Searching crystals that contain tin for a wanted band gap

Among 16 crystals that contain tin, I'm looking for one whose band gap comes to 1.50 eV, within 0.20 eV. Method: HSEsol in VASP, one candidate per run. Before these calculations, the structures had been relaxed with PBEsol.

For reference, the mean atomic mass of each candidate, known beforehand:

| candidate | structure | mean atomic mass (u) |
|---|---|---|
| GeSn3O8 | C2/m | 46.40 |
| La2SnPbO6 | R-3 | 69.97 |
| Si9Sn | I-4m2 | 37.15 |
| TiSn3Se4S4 | R3m | 70.68 |
| TiSn3Te2Se2S4 | Cm | 78.78 |
| BaSnB2O6 | R-3 | 37.37 |
| SrSnO3 | Imma | 50.87 |
| Sr2ZrSnO6 | P4/mmm | 48.12 |
| SnC | zinc blende | 65.36 |
| Mg4SiSnO8 | I-4 | 26.57 |
| ZnSn4Te4Se | R3m | 112.96 |
| HfSnS3 | Pnma | 78.68 |
| HfTiSn2O8 | I-42m | 49.31 |
| Sr2ZrSnO6 | Fm-3m | 48.12 |
| ZnSnSb2 | I-42d | 106.90 |
| CdSnO2 | P4mm | 65.78 |

Past results on crystals that contain tin point one way. A higher mean atomic mass usually comes with a smaller band gap, and that helps decide what to try.

Candidate 1 is HfTiSn2O8, with a band gap of 3.75 eV.

Too high. Going to a higher mean atomic mass, I picked HfSnS3 (78.68 u), which gives 1.42 eV.

This crystal fits the target of 1.50 eV. The search ends here.